Screening of crystals of space group C222 for a chosen bulk modulus

Among 12 crystals of space group C222, one with a bulk modulus of 72.56 GPa is sought. The tolerance is 5.00 GPa. Calculations use SevenNet-l3i5 in SevenNet and cover one candidate per run. For each candidate, the volume per atom was calculated earlier. The table below collects these values.

| candidate | volume per atom (Å³) |
|---|---|
| Al5InSb2As4 | 26.9 |
| CoCuSn8 | 23.7 |
| ZrHf3Si8 | 16.2 |
| AlIn5Sb2As4 | 30.7 |
| Ti3NbSi8 | 14.3 |
| ZrMo3Si8 | 14.3 |
| NbSi4Ge6Sn | 23.6 |
| Ti3WO8 | 12.4 |
| Zr2CoNi3Si4 | 13.8 |
| Ti2TaVSi8 | 13.9 |
| CuAuSn8 | 25.5 |
| Hf2TiO6 | 23.3 |

Earlier results cover crystals of space group C222. Within this group, the bulk modulus is mostly lower when the volume per atom is larger. This trend guides the next choice. The first calculation is for AlIn5Sb2As4. The result is 46.63 GPa. The result falls short. The search moves to a smaller volume per atom. The candidate is CuAuSn8, at 25.5 Å³. The result is 47.96 GPa. The value lies below the target. So the next candidate should have a smaller volume per atom. Hf2TiO6 is chosen, at 23.3 Å³. Its result is 69.35 GPa. This crystal matches the target of 72.56 GPa. The search is complete after three runs.